**Finding the pressure that gives Sr2HfNbO6 (P4/mmm) the right volume per atom**

This search looks for the pressure that brings the volume per atom of Sr2HfNbO6 (P4/mmm) to 13.51 Å³, to within 0.03 Å³, using r2SCAN+D3(BJ)-ATM in the unnamed plane-wave code. Runs are available at 0, 3, 6 and 9 GPa and at no other settings.

A first calculation at 6 GPa yields 13.09 Å³. So far the result is too low. Physics offers a guide here: pressure lowers the volume per atom. Following that hint, the next run uses 0 GPa and yields 13.49 Å³. That falls inside the tolerance, which brings the search to a close.